Here is how I searched 12 crystals that contain silicon for a bulk modulus of 201 GPa, within 6 GPa. The runs used PET-OMat-S in UPET 0.3.1, one candidate at a time. These are the formation energies from earlier calculations, one per candidate.

```
candidate,formation energy (eV/atom)
AlCo5Si4 (P4/mmm),-0.479
ZrHf3Si6Ge2 (C2),-0.476
SiSn (zinc blende),0.151
Al8Si5B (R-3m),0.258
Si2Ge7Sn (R3m),0.049
BaSrCd4Si4 (Cm),-0.154
Pt3Si2 (Cmcm),-0.670
ZrHf2Si3N8 (P1),-1.193
Ni2Pt4Si3 (Amm2),-0.629
Si3Ge8Sn2Pb (Cm),0.108
Pt4SiGe (I4_1/amd),-0.547
Si12Sn3C (P3m1),0.192
```

The choice follows a trend seen for crystals that contain silicon: where the formation energy is higher, the bulk modulus is mostly lower.

1. Pt4SiGe came first, with a result of 185 GPa.
2. That falls short. A crystal with a lower formation energy should help, so I ran Ni2Pt4Si3, whose formation energy is -0.629 eV/atom. It gave 193 GPa.
3. The result was below the target. So I went to a lower formation energy and chose Pt3Si2 (-0.670 eV/atom). That gave 203 GPa.

That matches 201 GPa within the tolerance. This is the one. It took three runs.